## A screen of crystals that contain rubidium for a given elastic constant C13

The task is to find a crystal with an elastic constant C13 of 8.3 GPa, within 1.0 GPa. There are 10 crystals that contain rubidium to choose from. We calculate them one by one with MACE-MPA-0 in MACE. Below is the volume per atom of each candidate, as found in earlier calculations.

| candidate | structure | volume per atom (Å³) |
|---|---|---|
| RbLaAu4O8 | I-4 | 15.122 |
| CsRbICl | P4mm | 49.476 |
| Rb2Li2Br2O | I4/mmm | 25.332 |
| RbBiO2 | R-3m | 19.303 |
| RbScZnN2 | P-4m2 | 19.527 |
| RbScCdN2 | P-4m2 | 22.002 |
| RbPt2S3 | R-3m | 25.314 |
| Rb5Sr2As3 | I4/mmm | 39.464 |
| RbAuTe2 | P6_3/mmc | 33.472 |
| Cs2Rb2Br2O | I4/mmm | 41.503 |

For crystals that contain rubidium, earlier results link volume per atom and elastic constant C13. Where the volume per atom is larger, the elastic constant C13 is mostly lower. This helps us pick candidates.

We begin with RbBiO2 and obtain 36.5 GPa.

Too high. We need a larger volume per atom, so we take RbAuTe2 (33.472 Å³). It gives 22.6 GPa.

The straight line through the last two results reaches the target at a volume per atom of about 48.049 Å³, and CsRbICl (49.476 Å³) is closest among those left. It gives 3.5 GPa.

Linear estimate puts the volume per atom at about 45.454 Å³, so Cs2Rb2Br2O (41.503 Å³) is next. It gives 6.3 GPa.

A linear estimate through the two most recent results gives a volume per atom of about 35.808 Å³. Of the candidates still available, Rb5Sr2As3 lies nearest at 39.464 Å³, and its result is 8.9 GPa.

So this is the crystal we were looking for.